The aim is to find the strain along [100] under uniaxial stress at which the mean nearest-neighbour distance of Fe4Co5Ni (P4/mmm) equals 2.4402 Å, within a tolerance of 0.0008 Å. The calculations use r2SCAN in VASP 6.6.1. The set of settings at which calculations were possible is limited to -3, -1.5, 0, +1.5 and +3 %.

A first run is made at 0 %, giving 2.4316 Å. At this stage the result is too low. It is known that stretching a crystal usually moves its atoms apart, and the search therefore moves to +1.5 %. This setting gives 2.4359 Å. Drawing a straight line through the two most recent results suggests about +3.0 %. The run is therefore made at +3 %, the nearest available setting, and yields 2.4397 Å. Since this agrees with the target of 2.4402 Å to within the tolerance, the search concludes after three runs.